The strain along [110] under uniaxial stress required for a target uniaxial stress of FeAu7 (Fm-3m)

For FeAu7 (Fm-3m), the strain along [110] under uniaxial stress is sought at which the uniaxial stress comes to 0.700 GPa within 0.100 GPa. The runs use EAM in LAMMPS. Calculations are available only at the following settings: -2, -1, +1 and +2 %.

The run at +2 % comes first and gives 1.277 GPa. The value so far is too high. Since more stretching needs more tensile stress, the next run uses -1 %, which gives -0.622 GPa. Drawing a straight line through the last two results puts the target near +1.1 %. At +1 %, the nearest setting, the value is 0.631 GPa. With this value inside the tolerance, the search is complete after three runs.